**Matching a target ionisation energy among films with (11-20) faces that contain phosphorus**

The aim was to find which of 8 films with (11-20) faces that contain phosphorus had an ionisation energy of 5.18 eV, within 0.03 eV. The ionisation energy was calculated with PBE in CP2K, one candidate at a time. The crystal structures had been relaxed beforehand with PBEsol.

The band gap of each candidate was known from earlier calculations and is listed in the table below.

```
candidate          crystal structure    film  band gap (eV)
GaInSbP(11-20)                   R3m   4.2 Å            1.4
Ga5Sb2As2P(11-20)                R3m   6.2 Å            0.2
In3AsP2(11-20)                  P3m1   8.4 Å            1.2
K4HgP2(11-20)                   R-3m  14.0 Å            0.5
Al2Ga3P4N(11-20)                 R3m   7.5 Å            1.5
Al2GaInP4(11-20)                 R3m   5.9 Å            0.5
ScAlP2(11-20)                   P3m1   8.0 Å            1.4
In2AsP(11-20)                    R3m   4.2 Å            1.7
```

Earlier results for films with (11-20) faces that contain phosphorus had shown that those with a larger band gap mostly had a higher ionisation energy. This guided the choice of candidates.

The search started with Al2Ga3P4N(11-20), for which the result was 5.63 eV.

The value lay above the target. In3AsP2(11-20), with a smaller band gap of 1.2 eV, was calculated next and gave 5.16 eV.

The result matched the target of 5.18 eV within the tolerance, so this crystal was the one sought.